Here we look for a crystal with a formation energy of -0.6408 eV/atom, within 0.1000 eV/atom, among 9 crystals that contain strontium. One candidate at a time is calculated with PBE using VASP 6.6.1. Earlier calculations give the mean nearest-neighbour distance of each candidate, listed in the table below.

```
candidate	structure	mean nearest-neighbour distance (Å)
SrNi2As2	I4/mmm	2.56
SrNbO3	Imma	2.16
SrNi2Ge2	I4/mmm	2.57
Sr2TiSnO6	P4/mmm	2.15
SrGa2P2	P6_3/mmc	2.59
Ba2SrCaTi4O12	I4/mmm	2.15
SrAgN	P4_2/mmc	2.28
SrCaZr2O6	Pmm2	2.14
KSrAl7Ge	P4mm	2.81
```

Among crystals that contain strontium, those with a larger mean nearest-neighbour distance have mostly shown a higher formation energy in earlier results. That rule guides the choice here. The first candidate is SrNbO3, and its formation energy comes out as -2.8668 eV/atom. Because the result is too low, we choose SrNi2Ge2, whose mean nearest-neighbour distance of 2.57 Å is larger. Its result is -0.5128 eV/atom. From the last two results, a linear estimate points to a mean nearest-neighbour distance of roughly 2.55 Å. We try SrNi2As2, whose mean nearest-neighbour distance of 2.56 Å is nearest, and obtain -0.6698 eV/atom. Here we have found the crystal we wanted, after three runs.